Searching among point defects in crystals that contain scandium for a given substitution energy

Candidates from a set of 11 point defects in crystals that contain scandium are calculated in turn, with r2SCAN+SOC in the unnamed code, until one has a substitution energy within 0.06 eV of 0.99 eV.

The table lists the change in volume per atom of each candidate, taken from earlier calculations.

```
candidate  crystal structure                      defect  change in volume (%)
Sc7P3                 P6_3mc  Nb-doped, cell of 40 atoms                 −0.87
ScN                rock salt   Y-doped, cell of 54 atoms                  1.12
Sc                       fcc  Hf-doped, cell of 27 atoms                 −0.68
Sc2SeO2               I4/mmm  Cl-doped, cell of 25 atoms                  0.00
Sc3InN2             P6_3/mmc   C-doped, cell of 36 atoms                  0.89
Sc9ZrIn2              P4/mmm   Y-doped, cell of 24 atoms                  1.29
Sc2AlSi2              P4/mbm  Tl-doped, cell of 30 atoms                  1.49
ScAl2            cubic Laves  Zr-doped, cell of 24 atoms                 −0.39
Sc5Ge3              P6_3/mcm  Hf-doped, cell of 32 atoms                 −0.28
Sc4C3                  I-43d   Y-doped, cell of 56 atoms                  1.06
Sc2C               CdI2 type  Mg-doped, cell of 27 atoms                 −0.39
```

Earlier results for point defects in crystals that contain scandium show that those with a larger change in volume per atom mostly have a higher substitution energy. This guides the choice.

Tl-doped Sc2AlSi2 is calculated first and gives a substitution energy of 1.34 eV. This is too high, so a crystal with a smaller change in volume per atom is next: Y-doped ScN, with 1.12 %. It gives 1.02 eV. This is the crystal sought. The search ends after two runs.